Goal: a minimum direct gap of 1.25 eV for CaMg2As2 (P-3m1), within 0.02 eV, by choosing the biaxial strain in the (0001) plane. Method: LDA, run in GPAW. The atomic positions and cells had already been relaxed with PBEsol. Only the settings -0.75, 0, +0.75 and +1.5 % are open to us.

First run: at 0 %, the result is 1.44 eV.

The value lies above the target. One point does not fix the direction. So we try +0.75 % next, which gives 1.34 eV.

Draw a straight line through the last two results. It meets the target near +1.43 %. We run the nearest setting, +1.5 %, and get 1.24 eV.

With 1.24 eV at +1.5 %, the target of 1.25 eV is met. The search ends after three runs.

Here is the full list of runs, in the order in which they were made.

| strain (%) | minimum direct gap (eV) |
|---|---|
| 0 | 1.44 |
| 0.75 | 1.34 |
| 1.5 | 1.24 |